# Exercise: searching crystals that contain gallium for a wanted band gap

This example searches among 14 crystals that contain gallium. The goal is a band gap of 1.193 eV, within 0.060 eV. Each run calculates one candidate with HSE06@PBE in GPAW 26.7.0. The structures used here come from an earlier relaxation with PBEsol. Each candidate comes with a known mean atomic mass, shown in the table.

| candidate | structure | mean atomic mass (u) |
|---|---|---|
| GaIn2AsP2 | I-4m2 | 72.71 |
| TaGaPb2N4 | P4mm | 90.14 |
| GaAlP2 | P2/m | 39.66 |
| GaBP2 | R3m | 35.62 |
| LiGaS2 | Pmn2_1 | 35.20 |
| AlGa2InAsP3 | Pm | 56.14 |
| GaAlSb2 | Pm | 85.06 |
| Y6AlGaN8 | P3m1 | 46.39 |
| AlGaInN3 | C2/m | 42.26 |
| Al3Ga3As4P2 | P3m1 | 54.31 |
| AlGa3SbAsP2 | Amm2 | 61.85 |
| Zn3AlGaN4 | Cc | 38.76 |
| AlGaO3 | P2_1 | 28.94 |
| Al3GaInBP6 | Cm | 38.51 |

What do earlier results tell us? For crystals that contain gallium, the band gap is mostly smaller when the mean atomic mass is higher. We pick candidates with this in mind. The search begins with GaAlP2, which gives 1.295 eV. We are too high. A crystal with a higher mean atomic mass should help. AlGaInN3 has 42.26 u and gives 2.563 eV. For AlGaInN3 the value moved the wrong way. The rule of thumb fails here. The mean atomic mass alone does not decide the result. We continue. We are too high. A crystal with a higher mean atomic mass should help. AlGa3SbAsP2 has 61.85 u and gives 1.141 eV. This is the crystal sought. We found it after three runs.